## Finding the share of Be replaced by Mg that gives Be (hcp) the wanted lattice parameter a

Here's the question: at which share of Be replaced by Mg does the lattice parameter a of Be (hcp) reach 3.157 Å, to within 0.050 Å? We answer it with PET-OMAD-S calculations in UPET. Before guessing, remember that the setting can only be 0, 12.5, 75 and 100 %, because those are the runs we are able to do.

Our first run is at 0 %, and it returns 2.255 Å.

Look at where we started: an end of the range, and the value was already too low. Only one direction is left, so we go to 75 %, which gives 3.013 Å.

Drawing a straight line through these two points, the target falls at roughly 89 %. We go to 100 %, the closest setting we can use, and get 3.170 Å.

Close enough to 3.157 Å, and the search ends after three runs.